## Effective electron mass across crystals that contain mercury: search for a target value

Goal: an effective electron mass of 0.482 mₑ (tolerance 0.020 mₑ) among 12 crystals that contain mercury. Method: PBEsol in VASP 6.6.1, one candidate per run. For each candidate, the band gap from earlier calculations is as follows.

| candidate | band gap (eV) |
|---|---|
| Cd3HgSeS3 (Pm) | 0.4 |
| K4HgAsP (R3m) | 0.8 |
| HgPbSe2 (P3m1) | 0.3 |
| MgZn3Hg2Se6 (Cc) | 0.5 |
| Zn2CdHgS4 (Pm) | 0.8 |
| ZnCd2Hg2S5 (Imm2) | 0.4 |
| MgCd3HgS5 (R3m) | 0.7 |
| Mg2HgO3 (P-3m1) | 0.8 |
| Cs2HgBr4 (P2_1) | 2.3 |
| CaHgF4 (P4/mmm) | 2.4 |
| Cd5HgTe6 (Cm) | 0.4 |
| Cd3HgPb2Te4Se2 (Cm) | 0.7 |

For crystals that contain mercury, earlier results show that a larger band gap mostly goes with a larger effective electron mass, and I choose the next candidate on that basis.

1. I began with Cd3HgPb2Te4Se2, whose effective electron mass I calculated as 0.226 mₑ.
2. The result is below the target. Next came Cs2HgBr4, with a larger band gap of 2.3 eV, which gave 0.464 mₑ.

That matches the target of 0.482 mₑ within the tolerance, so this is the crystal I was after.